For MoSi2 (I4/mmm), we look for the pressure that brings the minimum optical phonon frequency to 290.77 cm⁻¹, allowing a deviation of 2.00 cm⁻¹, and we do so by running PBEsol calculations in VASP. Here the choice is limited: a run can be performed at 0, 5, 10 and 15 GPa, and at no other setting.

Our first run is made at 0 GPa and returns 278.40 cm⁻¹. The first run was made at one end of the range of settings, and its value came out too low. Only settings on one side of it are left to try, so we turn next to 10 GPa, which gives 302.12 cm⁻¹.

A linear estimate from the last two runs places the target near 5.2 GPa. The nearest setting we can use is 5 GPa, and there the calculation gives 290.62 cm⁻¹. This meets the target of 290.77 cm⁻¹ within the tolerance, which brings the search to an end.

All of the runs described above appear in the table below, which keeps them in the order in which they were made.

| pressure (GPa) | min. optical phonon at Γ (cm⁻¹) |
|---|---|
| 0 | 278.40 |
| 10 | 302.12 |
| 5 | 290.62 |